Here the question is which of 12 crystals that contain scandium reaches a band gap of 4.6 eV within 0.1 eV, answered by calculating one candidate at a time with PBEsol in VASP.

Listed below is the volume per atom for each candidate, as known from earlier calculations.

```json
[
  {"candidate": "Y2Sc5GaN8 (C222)", "volume per atom (Å³)": 11.874},
  {"candidate": "ScGa3N4 (P-43m)", "volume per atom (Å³)": 12.071},
  {"candidate": "ScGaAs2 (P3m1)", "volume per atom (Å³)": 25.209},
  {"candidate": "ScGa2In3Cu6O12 (P-31m)", "volume per atom (Å³)": 12.587},
  {"candidate": "ScBr2 (fluorite)", "volume per atom (Å³)": 24.725},
  {"candidate": "KScZr2O6 (I-42m)", "volume per atom (Å³)": 12.719},
  {"candidate": "ScNi2Sb (Heusler)", "volume per atom (Å³)": 14.688},
  {"candidate": "Y2ScAlGa4N8 (P3m1)", "volume per atom (Å³)": 13.124},
  {"candidate": "ScAlGaInN4 (Imma)", "volume per atom (Å³)": 10.361},
  {"candidate": "Sc2AlInS6 (R3)", "volume per atom (Å³)": 20.014},
  {"candidate": "Sc3GaC (Pm-3m)", "volume per atom (Å³)": 17.452},
  {"candidate": "Sc3Al4GaO12 (R3)", "volume per atom (Å³)": 9.621}
]
```

Among crystals that contain scandium, a larger volume per atom has mostly gone with a smaller band gap in earlier results, and the choice of candidates follows this trend. The first candidate is ScAlGaInN4, with a calculated band gap of 1.9 eV. Below target. Next is Sc3Al4GaO12, chosen for its smaller volume per atom (9.621 Å³), with the result 4.6 eV. Hence this crystal is the one being looked for, and no further candidates need to be examined.